Choosing the biaxial strain in the (110) plane for a target volume per atom in BaTe (rock salt)

Our goal here: a volume per atom of 44.33 Å³ for BaTe (rock salt), within 0.10 Å³, by choosing the right biaxial strain in the (110) plane. All runs are done with rev-vdW-DF2 in CP2K. Calculations are limited to this set: -1.5, 0, +1.5 and +3 %.

At 0 %, our first calculation gives 43.56 Å³. We know that stretching a crystal usually gives it more volume. With the current value too low, that points towards +3 %, and the run there gives 45.25 Å³. The linear estimate from the last two runs is about +1.4 %. At +1.5 %, the nearest available setting, we get 44.40 Å³. That is close enough to 44.33 Å³, and the search ends after three runs.